It is to be determined at which biaxial strain in the (001) plane the volume per atom of CaVAsO6 (Cm) reaches 14.688 Å³, within 0.020 Å³. This is answered by calculations with PBEsol in Quantum ESPRESSO 7.5. Runs are restricted to the settings -1, -0.5, 0, +0.5 and +1 %.

The first run is made at +0.5 % and gives 14.589 Å³.

Because stretching a crystal usually gives it more volume and the current value is too low, +1 % is chosen for the next run. It yields 14.678 Å³.

This result is accepted as within the tolerance, and the search is concluded.